Finding the share of Cd replaced by Hg that gives CdTe (zinc blende) a desired lattice parameter a

At which share of Cd replaced by Hg does the lattice parameter a of CdTe (zinc blende) come to 6.6190 Å, within a tolerance of 0.0020 Å? To answer this, a series of PBE calculations was run in VASP 6.6.1. Calculations are available only at 0, 25, 50, 75 and 100 %, so the answer can be given only in terms of these settings.

At 25 %, the initial run produces 6.6282 Å. Since the result is too high and the direction of change is not yet known, a second run is carried out at 75 %, which yields 6.6483 Å. A straight line through the last two runs reaches the target at about 2 %. The nearest available setting is 0 %, which gives 6.6192 Å. No further calculation is required, as this result already lies within the tolerance.

For reference, the table that follows lists every run discussed so far, arranged in the sequence in which it was performed.

| share replaced (%) | a (Å) |
|---|---|
| 25 | 6.6282 |
| 75 | 6.6483 |
| 0 | 6.6192 |